For SiGe (zinc blende), the volume per atom should be 21.90 Å³, within 0.60 Å³. Which share of Ge replaced by C gives this? PET-OMat-S calculations in UPET are used to find out. Runs are possible only at 0, 25, 50, 75 and 100 %.

First run: 25 %. Result: 18.44 Å³. Too low. One point cannot show the direction. We try 75 % and get 12.86 Å³.

This moved away from the target. So we go to the other side, to 0 %. The result is 21.95 Å³. The value lies within the tolerance, so we stop. Exactly 21.90 Å³ would follow at about 0.4 %, by interpolation between the runs.

The runs are collected in the following table, in the order they were made.

```
share replaced (%),volume per atom (Å³)
25,18.44
75,12.86
0,21.95
```